Screening crystals of space group I-4m2 that contain sulfur by transverse speed of sound

We search 11 crystals of space group I-4m2 that contain sulfur for a transverse speed of sound of 2.24 km/s, within 0.04 km/s, using r2SCAN calculations in the unnamed code, one candidate after another.

Earlier calculations give the mean nearest-neighbour distance of each candidate, listed in the table below.

```
candidate  mean nearest-neighbour distance (Å)
Zn5Se2S3                                2.3731
ZrHfS4                                  2.5274
ZnHg4S5                                 2.5023
CdHg4S5                                 2.5601
MgCd2Se2S                               2.5645
LiIn2BiS2                               2.5584
Cd2HgSe2S                               2.6093
MgHg4S5                                 2.5324
ZnCd2Se2S                               2.5105
Cd5Se2S3                                2.5808
Mg2Cd3S5                                2.4898
```

In earlier results for crystals of space group I-4m2 that contain sulfur, crystals with a larger mean nearest-neighbour distance mostly show a lower transverse speed of sound. That is the rule used here to select candidates.

First, ZnCd2Se2S is calculated, giving 1.95 km/s. Since the result is too low, we pick a crystal with a smaller mean nearest-neighbour distance, namely ZnHg4S5 (2.5023 Å), and get 1.58 km/s. For ZnHg4S5, the value moved the wrong way. The mean nearest-neighbour distance alone does not decide the outcome, so we keep going. With the value below the target, Zn5Se2S3 is chosen for its smaller mean nearest-neighbour distance of 2.3731 Å. It yields 2.68 km/s. Too high. A larger mean nearest-neighbour distance is needed, so Mg2Cd3S5 (2.4898 Å) is next, giving 2.23 km/s. That is within the tolerance, so this crystal is the answer, found after four runs.